We sought which of 9 crystals that contain antimony has a mean nearest-neighbour distance of 1.993 Å, within 0.040 Å, calculating the mean nearest-neighbour distance one candidate at a time with PET-OMAD-S in UPET 0.3.1.

The table below gives the known mean atomic mass for all candidates.

```
candidate,structure,mean atomic mass (u)
Ba4BiSb,I4mm,146.68
OsSbSe,P2_1/c,130.32
Al7SbAs6,R3m,54.30
GaInSb2,C2/m,107.02
PbSb2O6,P-31m,60.75
Li2NbSbO6,R3,32.45
VBi2SbO8,I-4,59.89
AlGa4In3Sb8,Pm,101.53
SbO2,C2/c,51.25
```

The choice among the candidates is guided by earlier results for crystals that contain antimony, in which a higher mean atomic mass mostly came with a larger mean nearest-neighbour distance.

A first calculation for AlGa4In3Sb8 gives 2.682 Å.

As the result is too high, Al7SbAs6 was taken next because of its lower mean atomic mass, 54.30 u, and it gives 2.470 Å.

The value lies above the target, and the next candidate, Li2NbSbO6, has a lower mean atomic mass of 32.45 u. It yields 1.964 Å.

The search therefore ends with this crystal, which is the one that was sought.